Among 10 crystals of space group P3m1 that contain sulfur, we look for a minimum direct gap of 0.202 eV, within 0.050 eV. Calculations with WC in Quantum ESPRESSO handle one candidate at a time. Before these calculations, the structures had already been relaxed with r2SCAN. We already know the mean atomic mass of all candidates. Here it is:

```
candidate,mean atomic mass (u)
Cd2HgS3,87
BePb2SeS2,94
Mg2Cd4Se3S3,69
BaTiS3,56
Cd5HgS6,80
BeCd2SeS2,63
Zn2BeSeS2,47
Mg5HgS6,43
ZnCd5Se3S3,80
MgCdS2,50
```

Among crystals of space group P3m1 that contain sulfur, a higher mean atomic mass usually goes with a smaller minimum direct gap. The search uses this as a guide.

1. The search opens with Cd5HgS6. Its minimum direct gap is 0.496 eV.
2. That is too high, so the next candidate should have a higher mean atomic mass. The choice is Cd2HgS3, whose mean atomic mass is 87 u. It gives 0.213 eV.

This crystal is the one the search was looking for.